## Pressure and the minimum direct gap of SnS2 (P6_3mc): locating a target value

Find the pressure for which the minimum direct gap of SnS2 (P6_3mc) equals 2.135 eV, within 0.008 eV. The calculations use TASK and run in VASP. The atomic positions and cells had already been relaxed with r2SCAN+D3(BJ). Only the following settings can be computed: 0, 2, 4, 6 and 8 GPa.

Start with 0 GPa. The calculation returns 2.385 eV. Since the first run sits at the end of the range and gives a value that is too high, only one direction is open. We try 2 GPa. This gives 2.280 eV. A linear estimate from the last two runs gives about 4.8 GPa. The nearest available setting is 4 GPa. There we get 2.208 eV. Draw a straight line through the last two results. It meets the target near 6.0 GPa. We run at 6 GPa, the closest setting. The result is 2.152 eV. The value moved toward the target but did not reach it. So we continue to 8 GPa. It gives 2.110 eV. Compare the neighbouring settings 6 GPa and 8 GPa. One result lies above 2.135 eV and one below. Neither is within the tolerance, so no setting fits. The nearer result belongs to 6 GPa: 2.152 eV. A straight line between them meets the target at about 6.8 GPa.